## The strain along [001] under uniaxial stress at which MgO (P4_2/mnm) reaches a target uniaxial stress

At which strain along [001] under uniaxial stress does the uniaxial stress of MgO (P4_2/mnm) come to -2.1 GPa, within 0.3 GPa? Calculations with PBEsol in Quantum ESPRESSO are used to answer this. Calculations are available only at the following settings: -2, -1, +1 and +2 %.

A first calculation at -2 % gives -2.6 GPa. Because more stretching needs more tensile stress, a value that is too low points the search towards -1 %, where the result is -1.2 GPa. Between the adjacent settings -2 % and -1 % the result passes through the target of -2.1 GPa, but neither value is within the tolerance, so no setting is found. Of the two, -2 % comes closest, at -2.6 GPa. By linear interpolation the target corresponds to approximately -1.6 %.